## Target bulk modulus within crystals that contain gallium

Target: a bulk modulus of 65.77 GPa, within 6.00 GPa, among 13 crystals that contain gallium. Calculations run one candidate at a time, with MACE-MPA-0 in MACE.

Formation energy of each candidate, from earlier calculations:

```
candidate      structure  formation energy (eV/atom)
Ga3In5Pt4          P-43m                       -0.50
Al2Ga3Sb3As2          Cm                       -0.24
GaFe2Pt            F-43m                       -0.26
GaNi3         Cu3Au type                       -0.29
Sc5Ga2N7            R-3m                       -1.41
AlGa6InAs8            Pm                       -0.34
Sc2GaAsN4             Pm                       -0.83
AlGa7Sb2N6            Pm                       -0.19
ScAl2GaS6             R3                       -1.06
GaInSb2             C222                        0.01
Al2Ga3Sb3As2         R3m                       -0.24
GaIn2Cu3O6         P-3m1                       -1.30
BaSrAl4Ga4          C2/m                       -0.38
```

Earlier results for crystals that contain gallium show that those with a higher formation energy mostly have a lower bulk modulus. This guides the choice.

A first calculation for GaFe2Pt gives 192.44 GPa. Since the value is too high, GaInSb2 is tried next for its higher formation energy of 0.01 eV/atom. It gives 47.42 GPa. A straight line through the last two results puts the target at a formation energy of about -0.02 eV/atom. Of those left, AlGa7Sb2N6 comes nearest (-0.19 eV/atom) and gives 69.08 GPa. That matches the target of 65.77 GPa within the tolerance. Search done after three runs.